At which strain along [0001] under uniaxial stress does the transverse strain of Au (P6_3/mmc) reach 0.602 %? We allow a tolerance of 0.060 % and find the answer with PET-MAD-S 1.6 calculations in UPET 0.3.1. It helps to know from the start that runs are possible only at -1.5, -0.75, +0.75 and +1.5 % and at no setting in between.

As a starting point we choose +1.5 %, and the calculation gives -0.496 %.

At this point the result is too low. Here a basic fact helps us: a crystal that is stretched in one direction usually shrinks across it. Following it, we choose +0.75 % for the next run and obtain -0.232 %.

A linear estimate from the last two runs puts the target at about -1.62 %. The nearest setting we can use is -1.5 %, which gives 0.642 %.

This is within the tolerance, so we stop. In total the search needed three runs.